We sought the biaxial strain in the (0001) plane at which the mean nearest-neighbour distance of NbVCN (R3m) reached 2.096 Å to within 0.002 Å, using PBE calculations in VASP 6.6.1. Runs were possible only at -2.4, -1.6, -0.8 and 0 %.

The first run, at 0 %, gave 2.118 Å. The value was too high. Since stretching a crystal usually moves its atoms apart, the next run used -1.6 %, which gave 2.101 Å.

From a straight line through the last two points, the target lay at about -2.07 %. The run at -2.4 %, the nearest setting, gave 2.093 Å. No available setting reached the target of 2.096 Å within the tolerance. It lay between the results for the neighbouring settings -2.4 % and -1.6 %, of which -2.4 % was closer at 2.093 Å. Drawing a straight line between the two gave about -2.10 %.